### Locating a crystal with a set bulk modulus among crystals that contain magnesium

Among 14 crystals that contain magnesium, one with a bulk modulus of 48 GPa (tolerance 2 GPa) is sought. Candidates are calculated one by one using PET-OMat-S in UPET 0.3.1.

For each candidate, the mean nearest-neighbour distance from earlier calculations is as follows.

| candidate | mean nearest-neighbour distance (Å) |
|---|---|
| Y2MgSiS6 (P-6m2) | 2.4615 |
| MgCdHgO3 (Cmc2_1) | 2.0820 |
| Mg4CdSe3S2 (I-4m2) | 2.5375 |
| Mg5Cd2Se7 (Immm) | 2.7715 |
| MgSnAs2 (R3m) | 2.6158 |
| MgZn2Se2S (Cmc2_1) | 2.4243 |
| Mg3ZnC4N8 (R-3m) | 1.4790 |
| MgCuSe2 (R3m) | 2.4592 |
| MgZnCd2S4 (Cm) | 2.4402 |
| SrMgTeSe (R3m) | 2.9768 |
| Mg7Te5Se2 (R3m) | 2.7202 |
| SrMg2Al2 (Cm) | 2.8928 |
| Mg2Zn2SeS3 (P3m1) | 2.4077 |
| Mg5SeS4 (R3m) | 2.4765 |

For crystals that contain magnesium, earlier results link a larger mean nearest-neighbour distance to a mostly lower bulk modulus. The next candidate is chosen on that basis. First candidate: SrMgTeSe. Calculated bulk modulus: 42 GPa. This is too low, so a crystal with a smaller mean nearest-neighbour distance is next: SrMg2Al2, with 2.8928 Å. It gives 36 GPa. SrMg2Al2 deviates from the expected trend: its value moved away from the target. Mean nearest-neighbour distance alone does not determine the outcome. Continuing. Since the result is below target, MgSnAs2 is chosen for its smaller mean nearest-neighbour distance of 2.6158 Å. It gives 42 GPa. Linear estimate from the last two points: mean nearest-neighbour distance about 2.3388 Å. The closest remaining candidate is Mg2Zn2SeS3, at 2.4077 Å, which yields 58 GPa. Fitting a straight line to the last two results gives a mean nearest-neighbour distance near 2.5378 Å. Mg4CdSe3S2, with 2.5375 Å, is closest among those left and returns 48 GPa. This crystal meets the target, and no further candidates need to be checked.